Search among crystals of three elements for a given band gap

Which of 14 crystals of three elements has a band gap of 0.99 eV, within 0.20 eV? The band gap is calculated with GLLB-SC in GPAW, one candidate at a time. Prior to these calculations, all structures had been relaxed with PBE.

For every candidate the mean atomic mass is known beforehand. It is given below.

```
candidate              mean atomic mass (u)
Na2PtO6 (R-3)                          37.5
LiTaO3 (R3c)                           47.2
MgBeSe2 (P6_3mc)                       47.8
ZrTiO4 (I-4m2)                         33.8
ZrTiS4 (P2_12_12)                      44.6
ZrPtGe (half-Heusler)                 119.6
Ge3SnO8 (Cmmm)                         38.7
NaHO (P2_1/m)                          13.3
Pb6Te5Se (C2/m)                       163.3
LiTaO3 (Cmcm)                          47.2
Li2ZrO3 (C2/c)                         25.5
MgZnO2 (P-4m2)                         30.4
Ga4As3P (Amm2)                         66.8
Pb3TeSe2 (C2/c)                       151.2
```

The selection was guided by earlier results for crystals of three elements, according to which those with a higher mean atomic mass mostly have a smaller band gap.

Starting with NaHO, a band gap of 6.88 eV is obtained. Above target, hence a candidate with a higher mean atomic mass: ZrPtGe (mean atomic mass 119.6 u) gives 1.49 eV. The value exceeds the target. A higher mean atomic mass is chosen, that of Pb3TeSe2 (151.2 u), giving 1.19 eV. This matches the target within the tolerance, and the search ends with this crystal.